Which of 10 crystals of four elements has a minimum direct gap of 2.6 eV, within 0.1 eV? To answer this, the minimum direct gap is calculated for one candidate at a time with PBEsol in GPAW. For each candidate, the formation energy is known from earlier calculations and is given here.

<table>
<tr><th>candidate</th><th>structure</th><th>formation energy (eV/atom)</th></tr>
<tr><td>CsHfTlF6</td><td>P3m1</td><td>-3.15</td></tr>
<tr><td>BaTiAl2O6</td><td>I-42m</td><td>-2.76</td></tr>
<tr><td>Ba3CaNb2O9</td><td>P6_3/mmc</td><td>-3.02</td></tr>
<tr><td>Ba3Ta4Pb3S16</td><td>C2/m</td><td>-1.07</td></tr>
<tr><td>La2TiZnO6</td><td>Fm-3m</td><td>-2.95</td></tr>
<tr><td>SiGeSnSe6</td><td>P2</td><td>-0.09</td></tr>
<tr><td>Ge3SnTe2Se2</td><td>Cm</td><td>-0.21</td></tr>
<tr><td>LaYMgO4</td><td>Aem2</td><td>-3.23</td></tr>
<tr><td>Hf2TiGeO8</td><td>P2/m</td><td>-2.92</td></tr>
<tr><td>CdSiH2O4</td><td>Pm</td><td>-1.64</td></tr>
</table>

Guided by earlier results for crystals of four elements, in which a higher formation energy mostly came with a smaller minimum direct gap, the search picks its candidates accordingly.

As a starting point, Hf2TiGeO8 is calculated, giving a minimum direct gap of 2.2 eV.

Since the result falls short of the target, the next candidate is LaYMgO4, with a lower formation energy of -3.23 eV/atom. Its result is 3.9 eV.

Joining the last two results by a straight line gives a formation energy of roughly -2.99 eV/atom for the target. With a formation energy of -3.02 eV/atom, Ba3CaNb2O9 is the closest of those left, and its result is 3.2 eV.

Too high a result leads to La2TiZnO6, a candidate with a higher formation energy (-2.95 eV/atom). The calculation gives 2.7 eV.

The result matches the target of 2.6 eV within the tolerance, so this is the crystal that was looked for.